Which of 10 crystals that contain lanthanum has a Young's modulus of 159.34 GPa, within 4.00 GPa? We calculated the Young's modulus with SevenNet-0 in SevenNet 0.13.0, one candidate at a time. The formation energy of each candidate, known from earlier calculations, is listed in the following table.

```
candidate   structure  formation energy (eV/atom)
La4PClO4         C2/m                       -2.98
LaGa2BiO6      P4/mmm                       -1.99
LaH2F          P6/mmm                       -1.69
La3ScIn4         I4mm                       -0.49
LaLuCu2O4        C2/m                       -2.40
LaLuTa2O8          C2                       -3.29
LaLuO3           Imma                       -3.58
LaCeCu2Sn2      P-3m1                       -0.55
LaY5Al2O12         Cm                       -3.44
La2SnPbO6         R-3                       -2.41
```

For crystals that contain lanthanum, earlier results indicate that the Young's modulus is mostly lower where the formation energy is higher. The search made use of this relation.

The calculation for LaH2F, taken first, gives 60.12 GPa. As the result falls short of the target, we turned to a crystal with a lower formation energy, namely LaLuO3 (-3.58 eV/atom), which yields 161.73 GPa. This crystal thus satisfies the target of 159.34 GPa within the tolerance and is the one sought.